### Which of the crystals that contain selenium has the wanted band gap?

In this exercise, the band gap of 12 crystals that contain selenium is calculated one at a time with PBE+D3(BJ) in SIESTA until one comes within 0.05 eV of 0.95 eV.

From earlier calculations, the mean nearest-neighbour distance is already known for each candidate:

\begin{tabular}{lrr}
\hline
candidate & structure & mean nearest-neighbour distance (Å) \\
\hline
AlGaInSe2S & Cm & 2.45 \\
Na2Se3 & Cmc2\_1 & 2.74 \\
Zn3Hg3Te2Se3S & P31m & 2.52 \\
Cu2ZnSnSe4 & I-4 & 2.46 \\
Mg2HgTe2Se & P3m1 & 2.70 \\
BiSbSe3 & R3m & 2.89 \\
CdSe & P3\_221 & 2.65 \\
ZnSe & P6\_222 & 2.48 \\
Cd6Te3Se2S & Cm & 2.67 \\
CdSe & zinc blende & 2.64 \\
Hg2TeSe & P3m1 & 2.73 \\
Zn4SeS3 & P3m1 & 2.34 \\
\hline
\end{tabular}

Earlier results for crystals that contain selenium show that those with a larger mean nearest-neighbour distance mostly have a smaller band gap, and this guides the choice.

First, CdSe (zinc blende) is calculated, giving 0.71 eV.

Too low. A smaller mean nearest-neighbour distance is needed, so Zn3Hg3Te2Se3S (2.52 Å) is next, giving 0.17 eV.

The result for Zn3Hg3Te2Se3S moved away from the target, against the rule of thumb, so mean nearest-neighbour distance is not all that counts. The search goes on. Since the result is too low, we pick a crystal with a smaller mean nearest-neighbour distance, namely Zn4SeS3 (2.34 Å), and get 1.85 eV.

The last two results, joined by a straight line, point to a mean nearest-neighbour distance of about 2.44 Å. Of those left, AlGaInSe2S with 2.45 Å is nearest. It yields 1.14 eV.

Taking a straight line through the last two points, the target falls at a mean nearest-neighbour distance of about 2.48 Å. Nearest among the rest is ZnSe at 2.48 Å, giving 0.92 eV.

Here the search ends, since this is the crystal we wanted.